## Determination of the biaxial strain in the (0001) plane at which In6As5N (P31m) attains a specified density

This entry documents a search for the biaxial strain in the (0001) plane at which In6As5N (P31m) attains a density of 5.966 g/cm³ (tolerance 0.020 g/cm³), using GFN1-xTB in tblite 0.8.0. Calculations are available only at the following settings: -2.4, -1.2, 0, +1.2 and +2.4 %.

Starting at +1.2 %, the value obtained is 5.760 g/cm³. As stretching a crystal usually lowers its density, and the value obtained so far was too low, the search continued with -1.2 %. The result was 5.928 g/cm³. The last step moved in the right direction but not far enough. The next run, at -2.4 %, gives 6.014 g/cm³. For this entry no available setting is accepted. The target, 5.966 g/cm³, falls between the results at -2.4 % and -1.2 %, two neighbouring settings, and neither is within the tolerance. The closest value, 5.928 g/cm³, comes from -1.2 %. On a straight line between the two results the target corresponds to about -1.7 %.